**Setting the pressure for a given lattice parameter c of Al7NiPt2Ru4 (P4mm)**

The lattice parameter c of Al7NiPt2Ru4 (P4mm) is to be brought to 20.354 Å, within 0.020 Å, by choice of the pressure. Runs at several settings are calculated with r2SCAN in VASP. The runs are restricted to 0, 4, 8 and 12 GPa.

A starting run at 0 GPa yields 20.456 Å. It is known that pressure usually shortens the lattice parameters. With the current value too high, the search was therefore moved to 4 GPa, which gave 20.340 Å. The target of 20.354 Å is reached within the tolerance. No further settings were tried.